## Finding a crystal with a given electron affinity among films that contain sulfur

Our task is to find a crystal. It should have an electron affinity of 3.05 eV, within 0.10 eV. The candidates are 10 films that contain sulfur, and we calculate them one by one with revTPSS in VASP. Before these calculations, the structures were relaxed. The method used for that step was PBE.

For each candidate, the band gap has been calculated before. These values are collected below.

```
candidate       crystal structure    film  band gap (eV)
Ba2SO(11-20)                 P3m1   9.2 Å          2.407
Cd2SeS(11-20)                P3m1   8.6 Å          1.847
Mg2SeS(11-20)                P3m1  10.4 Å          3.307
Mg4CdS5(11-20)                R3m   8.1 Å          2.879
NaS(10-10)                  P-62m  17.7 Å          0.581
Li4SeS(11-20)                R-3m   4.2 Å          3.558
Cd3TeSeS(010)                Imm2   8.9 Å          1.304
SnPbTeS(11-20)                R3m   8.8 Å          1.018
SnS(010)                     Pnma  10.1 Å          0.952
NaBiS2(100)                  Fdd2   8.1 Å          1.888
```

Earlier work on films that contain sulfur gives us a hint. If the band gap is larger, the electron affinity is mostly smaller. We follow this hint when choosing.

The first candidate is Ba2SO(11-20). Its electron affinity comes out as 1.47 eV. The target is higher than this. We move to a crystal with a smaller band gap. That is NaS(10-10), at 0.581 eV. The result is 3.24 eV. A linear estimate from the last two results places the target near a band gap of 0.777 eV. The closest remaining candidate is SnS(010), at 0.952 eV, giving 4.19 eV. The result for SnS(010) is a surprise. It lies further from the target, although the band gap suggested otherwise. The band gap is not the only factor. The search continues. A larger band gap should lower the result, so NaBiS2(100) (1.888 eV) follows and gives 3.00 eV. This is the crystal we were looking for. The search stops here.